The question now is at which biaxial strain in the (0001) plane the volume per atom of Ti4Al2CN (P-3m1) reaches 12.98 Å³, to within 0.01 Å³. I answer it with PBEsol calculations in VASP. Runs are possible at -1.5, -1, -0.5 and 0 %, and at no other settings.

The first run, at 0 %, gives 13.25 Å³.

The value so far is too high. Since stretching a crystal usually gives it more volume, I move to -1 %, which gives 13.07 Å³.

A linear estimate based on the last two runs points to about -1.50 %. At -1.5 %, the nearest available setting, the result is 12.98 Å³.

The result lies within the tolerance of the target, so I am done after three runs.